## Searching sheets that contain antimony for a chosen ionisation energy

The task is to find which of 13 sheets that contain antimony has an ionisation energy of 5.445 eV, to within 0.090 eV. Calculations with PBE0@PBE in GPAW give the ionisation energy of one candidate at a time. All calculations start from structures that PBE+D3(BJ) had already relaxed.

Previous calculations fix the band gap of every candidate. The table below gathers these results.

| candidate | form | band gap (eV) |
|---|---|---|
| Bi5SbTe9 | 2 layers | 1.3 |
| BiSbBr6 | 3 layers | 3.8 |
| BiSbTe2S | single layer | 1.8 |
| Sb2Se3 | turned 180°, Se over a deeper Se | 0.9 |
| Sb2S3 | single layer | 2.4 |
| Bi3SbTe6 | single layer | 2.0 |
| CdSbSe3 | single layer | 2.3 |
| AgSbBr4 | 3 layers | 3.4 |
| BiSbI6 | 2 layers | 3.4 |
| Sb2Te3 | 2 layers | 1.4 |
| SbAsTe2S | single layer | 1.7 |
| BiSb3Te4Se2 | single layer | 1.6 |
| BiSbTeSe2 | turned 180°, Se over Sb | 1.5 |

The search draws on a trend among sheets that contain antimony: in earlier results, those with a larger band gap mostly show a higher ionisation energy. For the first candidate, BiSbI6, the calculation gives 6.859 eV. Since the value is too high, the search moves to BiSbTe2S, whose band gap is smaller at 1.8 eV. Its result is 5.636 eV. The linear estimate from the two latest results points to a band gap near 1.6 eV. The closest remaining candidate is BiSb3Te4Se2, at 1.6 eV, which yields 5.472 eV. This meets the target of 5.445 eV, so this crystal is the one sought.